This memo sets out a search for the share of Se replaced by S giving CdSe (zinc blende) a Young's modulus of 93.04 GPa within 1.00 GPa, using Stillinger-Weber calculations in LAMMPS 22 Jul 2025. Calculations can only be run at the following settings: 0, 25, 50, 75 and 100 %.

Starting at 75 %, the value obtained is 95.21 GPa. This is too high, and a single run does not show which way to go, so a second run was made at 100 %. It gives 101.81 GPa. Wrong direction: the next run was therefore at 50 %, on the opposite side, and gives 89.15 GPa. Neither 50 % nor 75 % gives a result within tolerance, although the target of 93.04 GPa lies between them and no setting sits between the two. The closer of the pair is 75 %, with 95.21 GPa. Interpolating linearly gives an estimate of about 66 %.